Searching crystals that contain nitrogen for a target shear modulus

The target is a shear modulus of 106 GPa, with a tolerance of 4 GPa. We compute candidates from 9 crystals that contain nitrogen one after the other, using PET-MAD-S 1.6 in UPET. The table below lists the formation energy of each candidate from earlier calculations.

```
candidate	formation energy (eV/atom)
Zr2SN2 (P6_3/mmc)	-2.024
ZrIn3N4 (Pm-3m)	-0.372
Sc4InN5 (R-3m)	-1.765
Ge3Sn3N8 (P-6)	0.051
V6CN2 (P312)	-0.955
TaNbVN3 (P-6m2)	-1.334
GaIn2As2N (I-4m2)	-0.182
Ca3Zr3In2N2 (P-4m2)	-0.878
Sc4CN3 (Pm-3m)	-1.741
```

Among crystals that contain nitrogen, a higher formation energy has mostly gone together with a lower shear modulus in earlier results, and the search makes use of this.

The first candidate is Sc4CN3, and its shear modulus comes out as 148 GPa. To lower the result, we pick TaNbVN3, whose formation energy is higher at −1.334 eV/atom. The calculation gives 229 GPa. For TaNbVN3 the value moves the wrong way. The formation energy guides the search only in part, and we continue. To lower the result, we pick Ge3Sn3N8, whose formation energy is higher at 0.051 eV/atom. The calculation gives 54 GPa. From a linear estimate through the last two points, the target lies at a formation energy of about −0.361 eV/atom. ZrIn3N4, at −0.372 eV/atom, comes closest and returns 108 GPa. The value meets the target of 106 GPa within the tolerance, so this crystal is the one we want.